The task is to determine the pressure that brings the lattice parameter b of Sc2Al2GaInN6 (C2) to 9.132 Å within 0.010 Å. All runs use MACE-MPA-0 in MACE 0.3.16. Only the settings 0, 4, 8 and 16 GPa can be run.

Run 1 at 16 GPa: 9.043 Å. Value so far: too low. Known behaviour: pressure usually shortens the lattice parameters. Next setting: 4 GPa, result 9.186 Å. By a linear estimate, the target lies at about 8.5 GPa. Running at the nearest available setting, 8 GPa, gives 9.134 Å. The result meets the target of 9.132 Å within tolerance. The search ends after three runs.